A crystal with a set maximum zone-centre phonon frequency without LO shift, sought among crystals of space group I4/mcm

We look among 12 crystals of space group I4/mcm for one with a maximum zone-centre phonon frequency without LO shift of 822 cm⁻¹, within 20 cm⁻¹. The candidates are calculated one after the other with SevenNet-l3i5, using SevenNet. The following table shows the mean nearest-neighbour distance of the candidates, as found in earlier calculations.

```
candidate  mean nearest-neighbour distance (Å)
GePb3O5                                 2.1335
RbO3                                    1.7905
ScGaO3                                  1.9824
ScInO3                                  2.1222
Ba3HfO5                                 2.3183
Th2Tl                                   3.2128
Al5Ru                                   2.5703
Al5Co                                   2.5097
AlInO3                                  1.9533
Al5Ni                                   2.5265
LaLuO3                                  2.2253
NaO3                                    1.6741
```

Among crystals of space group I4/mcm, a larger mean nearest-neighbour distance has mostly gone together with a lower maximum zone-centre phonon frequency without LO shift in earlier results, and this is used to choose among the candidates.

1. Starting with Al5Ru, we obtain a maximum zone-centre phonon frequency without LO shift of 398 cm⁻¹.
2. As the result lies below the target, the next choice is AlInO3, with a smaller mean nearest-neighbour distance of 1.9533 Å. It gives 852 cm⁻¹.
3. Assuming a straight line through the last two results gives an estimated mean nearest-neighbour distance of 1.9941 Å. Of the candidates still open, ScGaO3, with 1.9824 Å, is closest. It gives 818 cm⁻¹.

This is the crystal that was sought, so the search stops after three runs.